### Electronic permittivity of GaAlP2 (P3m1) as a function of biaxial strain in the (0001) plane

Calculations with PBEsol in VASP 6.6.1 are used to find the biaxial strain in the (0001) plane that gives GaAlP2 (P3m1) an electronic permittivity of 9.410, with a tolerance of 0.005. Runs are available at -2, -1, 0 and +1 % and at no intermediate or further settings.

The run at 0 % is the first and gives 9.446. The value is above the target, and the direction of change is not yet known, so a second run is done at −1 %, giving 9.407. This is sufficiently close to the target of 9.410, so the search ends after two runs.